In this part I wanted to find out at which thickness of a film with (110) faces the minimum direct gap of HgS (zinc blende) reaches 0.83 eV, within 0.02 eV. To answer this I ran calculations with PW91 in PySCF. The atomic positions and cell shapes come from a relaxation that I had done before with PBEsol. I could only run the calculations at 6.2, 8.3, 10.4 and 12.5 Å.

My first run, at 6.2 Å, gave 0.98 eV. Since I had started at one end of the range and the result was too high, I could only move in one direction. I chose 10.4 Å next, and it gave 0.61 eV.

Since the results at 6.2 Å and 10.4 Å were on either side of the target, my next run was at 8.3 Å, in between. The result was 0.84 eV. The result is within the tolerance, which ended the search after three runs.